**Finding the strain along [100] under uniaxial stress that gives TiCu (P4/mmm) a chosen mean nearest-neighbour distance**

We want to find the strain along [100] under uniaxial stress at which TiCu (P4/mmm) has a mean nearest-neighbour distance of 2.64 Å, give or take 0.01 Å. To get there we run PBEsol calculations in the unnamed plane-wave code. Keep in mind that runs are possible only at 0, +1.2, +2.4 and +3.6 %, and at no other setting.

At 0 %, our first calculation comes out at 2.68 Å. Since the first run sat at one end of the range and its value was already too high, there is only one direction left to go. So we move to +1.2 %, which gives 2.64 Å. That is within the tolerance, and the search stops after two runs.